The task was to find, by calculation with PET-OMAD-S in UPET, the pressure at which VB2 (P6/mmm) has a lattice parameter c of 2.919 Å within 0.003 Å. I should say that runs are possible at 0, 5, 10 and 15 GPa and at nothing in between.

The first run was at 0 GPa, with a result of 2.985 Å. Up to now the value is too high. It is known that pressure usually shortens the lattice parameters. Following that, the search moves on to 5 GPa, where the result is 2.963 Å. A linear estimate from the last two runs gives about 15.0 GPa. The next run was therefore at 15 GPa, the nearest available setting, with a result of 2.918 Å. That meets the target within the tolerance, so there was no need to go further. In all, the search used three runs.